## The volume per atom of Al6Cu2Rh (C2/m) as a function of strain along [100] under uniaxial stress

The question here: at what strain along [100] under uniaxial stress does the volume per atom of Al6Cu2Rh (C2/m) reach 16.52 Å³, within 0.01 Å³? We answer it with PBE calculations in VASP. In this set of calculations, runs are possible at -2, -1, 0, +1 and +2 % and nowhere in between.

At -2 %, the first result is 16.50 Å³.

So far the result is too low. We know that stretching a crystal usually gives it more volume. That points us to 0 %, and this run gives 16.60 Å³.

The target now lies between the results at -2 % and 0 %, so we try -1 %, which lies in between. It gives 16.55 Å³.

Neither -2 % nor -1 % gives a result within the tolerance, although the target of 16.52 Å³ lies between them. Of the two, -2 % comes closest with 16.50 Å³. Drawing a straight line between the two results, we would reach the target at about -1.6 %.